# Biaxial strain in the (11-20) plane as a control on the band gap of GaP (wurtzite)

We ask at which biaxial strain in the (11-20) plane the band gap of GaP (wurtzite) reaches 1.042 eV, within 0.020 eV, and answer this with PBEsol calculations in VASP. Calculations are available only at the following settings: 0, +1.5, +3 and +4.5 %.

The first run, at 0 %, gives 1.298 eV. Starting from an end setting, the search obtained a value above the target, so only settings on the opposite side remain under consideration. Of these, +1.5 % is taken next and gives 1.214 eV. The last two runs, joined by a straight line, point to roughly +4.6 %. At +4.5 %, the closest setting available, the value is 0.838 eV. A linear estimate from the last two results places the target near +2.9 %. We therefore run at +3 %, the closest available setting, and obtain 1.033 eV. That result is close enough to the target, so no further runs are needed. In total the search took four runs.